The task is to find the biaxial strain in the (001) plane at which LaSc (P4/mmm) has a volume per atom of 28.23 Å³, to within 0.04 Å³. The calculations use PBEsol in GPAW 26.7.0. The available settings are -2, -1, 0, +1 and +2 %, and no others can be used for a run.

The starting run at 0 % comes out at 28.65 Å³. The value so far is too high. Since stretching a crystal usually gives it more volume, the next run uses -1 %, which gives 28.42 Å³.

A linear estimate from the last two runs puts the target near -1.8 %. We run at -2 %, the closest available setting, and get 28.23 Å³. Since this lies within the tolerance, we stop here.

The table below lists every run described above, in the order in which it was made.

```
strain (%),volume per atom (Å³)
0,28.65
-1,28.42
-2,28.23
```